The question here is which pressure sets the density of KTlTeCl6 (P4_2/mmc) to 4.7 g/cm³, within 0.1 g/cm³, and we answer it with LDA calculations in VASP 6.6.1. Calculations are possible at 0, 1.5, 3 and 4.5 GPa and at no intermediate or further settings.

At 0 GPa, the first run yields 4.2 g/cm³. So far the result is too low, and pressure raises the density. The search therefore continues with 3 GPa and obtains 4.5 g/cm³.

A straight line through the two latest results crosses the target near 5.0 GPa. We therefore calculate at 4.5 GPa, the nearest setting, and get 4.7 g/cm³. This is close enough to the target of 4.7 g/cm³, which ends the search after three runs.